The aim here is to find the strain along [100] under uniaxial stress at which the volume per atom of TiTa2NbC4 (C2/m) reaches 10.796 Å³, within 0.008 Å³. This is done with calculations using PBEsol in GPAW 26.7.0. Calculations can only be carried out at the following settings: -1, 0, +1 and +2 %.

The search starts at 0 %, where the result is 10.736 Å³. Because stretching a crystal usually gives it more volume, and the value at this point is too low, it makes sense to move to +1 %. This run gave 10.792 Å³. This is within the tolerance of the target, so the search ends here.